Search over biaxial strain in the (010) plane for NaLiC2 (Imm2). Target volume per atom: 15.767 Å³ within 0.050 Å³. Each run is a PBE calculation in GPAW. Calculations can be done for 0, +1, +2 and +3 % and for no other settings.

The first run is at 0 %. It gives 15.382 Å³. The value so far is too low. It is known that stretching a crystal usually gives it more volume. So the next setting is +2 %. It gives 15.860 Å³. The target lies between the results at 0 % and +2 %. The next run is at +1 %, between the two. It gives 15.617 Å³. +1 % and +2 % are adjacent settings. Their results bracket the target of 15.767 Å³. Neither lies within the tolerance. The nearer one is +2 %, giving 15.860 Å³. The target would be reached at about +1.6 % on a straight line between them.

Below is the full list of runs, kept in the order they were made.

```
strain (%)  volume per atom (Å³)
0                         15.382
2                         15.860
1                         15.617
```